We ask at which biaxial strain in the (001) plane the volume per atom of YPd3Ge (P4mm) reaches 18.705 Å³, within 0.030 Å³, and answer with PBE calculations in GPAW 26.7.0. Runs are available at 0, +1, +2 and +3 % and at no other setting.

The first run, at 0 %, gives 18.611 Å³.

It is known that stretching a crystal usually gives it more volume. As the present result is too low, the search continues with +2 % and finds 18.942 Å³.

A straight line through the last two runs reaches the target at about +0.6 %. The nearest available setting, +1 %, gives 18.779 Å³.

No available setting meets the tolerance. The neighbouring settings 0 % and +1 % bracket the target of 18.705 Å³, yet both miss it. Of the two, +1 % comes closest at 18.779 Å³. Linear interpolation places the target at about +0.6 %.